Which biaxial strain in the (0001) plane gives GaIn3Se3S (P3m1) the minimum direct gap we want?

At which biaxial strain in the (0001) plane does the minimum direct gap of GaIn3Se3S (P3m1) reach 0.707 eV, within 0.040 eV? I answer this with PBE+D3(BJ) calculations in VASP. Keep in mind that the calculations cover just -4.5, -3, -1.5 and 0 %. Values in between were not computed.

At -3 %, the first result is 1.001 eV. I am above the target and do not yet know in which direction to go. At -4.5 % I get 1.248 eV. A straight line through the last two runs reaches the target at about -1.2 %. The nearest setting available is -1.5 %, and it gives 0.723 eV. This is within the tolerance of the target, so I stop here after three runs.

The following table gathers the runs described above, listed in the order I ran them.

```
strain (%)	minimum direct gap (eV)
-3	1.001
-4.5	1.248
-1.5	0.723
```